Locating a wanted effective hole mass among crystals of space group P2_1

Which of 16 crystals of space group P2_1 reaches an effective hole mass of 1.8 mₑ, within 0.1 mₑ? To answer this, the effective hole mass is calculated with PBEsol in VASP, one candidate after another.

The band gap of each candidate, known from earlier calculations, is listed in the following table.

| candidate | band gap (eV) |
|---|---|
| La2YAlO6 | 4.03 |
| Zn3WN4 | 0.64 |
| Ge4SnC | 0.45 |
| Ge2PN3 | 0.68 |
| Na3PSe2S2 | 1.43 |
| Cs2HgBr4 | 2.33 |
| In4Se3S | 0.41 |
| ZrNbNO3 | 2.50 |
| MgCd2Se2S | 1.39 |
| Co2SbAsSe2 | 0.38 |
| HfSnS4 | 0.78 |
| AlInAsN3 | 1.22 |
| GeCO4 | 3.50 |
| Co2SbAsS2 | 0.47 |
| SiAsPO7 | 3.14 |
| Na5InSe2S2 | 1.69 |

Among crystals of space group P2_1, a larger band gap has mostly gone together with a larger effective hole mass in earlier results, which provides a guide for the search.

Starting with Co2SbAsS2, the calculation gives an effective hole mass of 0.5 mₑ.

Because the value is below the target, Na5InSe2S2 is tried next, since its band gap of 1.69 eV is larger. It returns 0.6 mₑ.

Since this is too low, a crystal with a larger band gap is taken next: SiAsPO7, with a band gap of 3.14 eV, which gives 2.4 mₑ.

Drawing a straight line through the two most recent results places the target near a band gap of 2.66 eV, so ZrNbNO3, the closest of those left at 2.50 eV, is calculated next and yields 1.8 mₑ.

ZrNbNO3 meets the target with 1.8 mₑ, and the search ends after four runs.